Among 14 crystals that contain bismuth, a crystal is sought whose volume per atom is 12.7 Å³ ± 0.7 Å³. Candidates are calculated one by one with PET-OMat-S in UPET. The mean atomic mass of each candidate is already known and is listed below.

```
candidate,mean atomic mass (u)
KBiP2Se6 (P2_1),78.39
Mn3GaFe3Bi (P-6m2),76.38
InPd4Bi (P-6m2),124.91
TiFePbBiO6 (Imm2),61.59
TaBi2SbO10 (P4mm),62.90
Al2RuBiO6 (R3),46.00
Cd2BiBr (P-6m2),128.43
CuAgSnBi (P3m1),124.78
Tl2BiSbS4 (C2/m),108.47
Mg2NbBiN4 (I-4m2),50.82
Cr2InBiO6 (R3),52.38
K3Na3Bi2 (P-6m2),75.53
BaSrBi2O6 (Cm),73.89
AgBiP2Se6 (P2_1),85.26
```

In earlier results for crystals that contain bismuth, the volume per atom mostly rises with the mean atomic mass: a higher mean atomic mass goes with a larger volume per atom. The candidates are chosen accordingly.

KBiP2Se6 is calculated first. Its volume per atom is 29.2 Å³. The value is above the target, which calls for a lower mean atomic mass. Mg2NbBiN4, at 50.82 u, gives 12.4 Å³. This is the crystal sought. The search is complete after two runs.